For 12 crystals of space group P3m1 that contain nitrogen, the aim is to find one with a bulk modulus of 293 GPa (tolerance 9 GPa). The bulk modulus was obtained one candidate at a time, using PET-OMAD-S in UPET.

Earlier calculations provide formation energy for all candidates, as summarised below.

| candidate | formation energy (eV/atom) |
|---|---|
| Ta2V2CN | -0.768 |
| TaV5CN5 | -1.082 |
| Hf3VC2N2 | -0.799 |
| YSc2In3N6 | -0.905 |
| Al3AsPN | -0.495 |
| Ga3AsPN | -0.188 |
| HfTaWN3 | -0.979 |
| Al3GaPN3 | -0.839 |
| In3AsPN | 0.035 |
| GaInAs2N4 | 0.358 |
| TaNbVN3 | -1.328 |
| AlGaIn4N6 | -0.282 |

For crystals of space group P3m1 that contain nitrogen, earlier results show that a higher formation energy mostly goes with a lower bulk modulus. This was used to guide the choice.

1. The first candidate is Ga3AsPN, for which a bulk modulus of 89 GPa is obtained.
2. The value is too low. A candidate with a lower formation energy, TaV5CN5 at -1.082 eV/atom, was calculated next and yields 289 GPa.

The search is complete: TaV5CN5 gives 289 GPa, after two runs in total.